Question: what biaxial strain in the (0001) plane gives NaSbO3 (R-3) a band gap of 3.57 eV, within 0.02 eV? The runs below use r2SCAN as implemented in VASP 6.6.1. I can run calculations only at the following settings: -1, -0.5, 0, +0.5 and +1 %.

My first run is at +1 %. It gives 3.36 eV. My first run used the setting at one end of the range, and its result came out too low. That leaves only settings on one side, so I ran +0.5 % next, which gives 3.46 eV. A straight line through the last two runs reaches the target at about -0.05 %. The nearest available setting is 0 %, which gives 3.56 eV. This meets the target within the tolerance, which ends the search after three runs.